**Looking for the right transverse speed of sound among crystals of space group P3m1**

In this exercise, we search 15 crystals of space group P3m1 for one with a transverse speed of sound of 1.432 km/s, to within 0.100 km/s. Each candidate is calculated separately with PET-MAD-S 1.6 in UPET 0.3.1. The following table shows the mean nearest-neighbour distance for all candidates, known from earlier calculations.

| candidate | mean nearest-neighbour distance (Å) |
|---|---|
| Hf3Al2WC2 | 2.3750 |
| In2SbP | 2.6277 |
| Cd2AsCl | 2.6057 |
| V2WCN2 | 2.1013 |
| Ga2CS | 2.0658 |
| Si7SnC8 | 1.8970 |
| AgIrRuMo | 2.6901 |
| Ta2WCN2 | 2.1970 |
| CaAlAs | 2.6953 |
| Ga5InP6 | 2.3696 |
| Ga4Sb2AsP | 2.4905 |
| GaInBiP | 2.6012 |
| WMoSiGe | 2.5098 |
| Zr3HfRe8 | 2.7445 |
| CdSiAs2 | 2.4066 |

Earlier results for crystals of space group P3m1 show that those with a larger mean nearest-neighbour distance mostly have a lower transverse speed of sound. We use this to guide the choice. Starting with In2SbP, we get a transverse speed of sound of 2.109 km/s. The value is too high, so we choose Zr3HfRe8, which has a larger mean nearest-neighbour distance of 2.7445 Å. The calculation gives 1.393 km/s. This is within the tolerance, so this crystal is the one we were looking for.